### Finding the share of Ge replaced by Ti that gives Ge2N2O (Cmc2_1) the lattice parameter a we want

At what share of Ge replaced by Ti does the lattice parameter a of Ge2N2O (Cmc2_1) reach 9.974 Å, to within 0.020 Å? In this example we answer that question with PBEsol calculations in VASP. Only the following settings are available for the runs: 0, 25, 50, 75 and 100 %.

Our first calculation is at 100 %. The result is 10.025 Å.

Our first run sat at one end of the range of settings, and the value it gave was too high. The only way forward is towards the other end, so we try 75 % next and obtain 9.977 Å. The result is close enough to the target value of 9.974 Å, so no further runs are needed.